**Candidates for a given band gap among crystals of four elements**

It is to be found which of 9 crystals of four elements reaches a band gap of 5.252 eV to within 0.100 eV. For this, r2SCAN calculations in GPAW are run on one candidate at a time. Prior to these calculations, all structures were relaxed with PBEsol. For all candidates, the mean atomic mass is known in advance. The values are given in the following table.

```
candidate             mean atomic mass (u)
AlGaIn4P6 (Cm)                        61.8
CrCdFeCo (F-43m)                      69.8
Al2GaInN4 (P-42m)                     36.8
NaLiIn2Te4 (I422)                     96.2
TiNbMoSi6 (P2)                        45.0
SrLi4Se2Br2 (P4/mmm)                  48.1
NaLaTi2O6 (Fm-3m)                     35.4
SnPb2TeSe2 (Imm2)                    136.4
Mg4TiSiO8 (F-43m)                     21.5
```

Among crystals of four elements, a higher mean atomic mass has mostly been found together with a smaller band gap in earlier results. The choice of the next candidate is guided by this.

A first calculation was made for SrLi4Se2Br2, giving 3.100 eV.

Since the result was too low, NaLaTi2O6 was chosen next for its lower mean atomic mass of 35.4 u. A value of 2.275 eV was obtained.

With NaLaTi2O6, the result moved in the wrong direction, contrary to the rule of thumb. The mean atomic mass alone is evidently not decisive, and the search was carried on. To bring the result up, a candidate with a lower mean atomic mass is needed. The next calculation is for Mg4TiSiO8, with a mean atomic mass of 21.5 u, and gives 5.200 eV.

The result matches the target, 5.252 eV, and this crystal is accepted. The search is completed after three runs.